This search asks which pressure gives Si7Ge (Amm2) a mean nearest-neighbour distance of 2.3112 Å, to within 0.0020 Å. Each step is a PBEsol calculation in VASP 6.6.1. We can compute the crystal only at 0, 1.5, 3, 4.5 and 6 GPa.

The first run, at 4.5 GPa, gives 2.3222 Å. The current value is too high. It is known that pressure usually brings the atoms closer together, so the search shifts to 6 GPa and finds 2.3121 Å. This one is within the tolerance, and the search finishes.